At which strain along [100] under uniaxial stress does the maximum zone-centre phonon frequency without LO shift of TiTa (Cmmm) reach 184.44 cm⁻¹? A deviation of 0.40 cm⁻¹ is allowed. The runs use PET-OMAD-S in UPET. The settings at which a calculation may be performed are restricted to -2.4, -1.6, -0.8 and 0 %.

The search begins at 0 %. There the value is 186.96 cm⁻¹.

An end setting was tried first, and the value was too high. The remaining settings all lie on one side of it. Next comes −0.8 %, which gives 184.30 cm⁻¹. This result is within the tolerance. In total the search used two runs.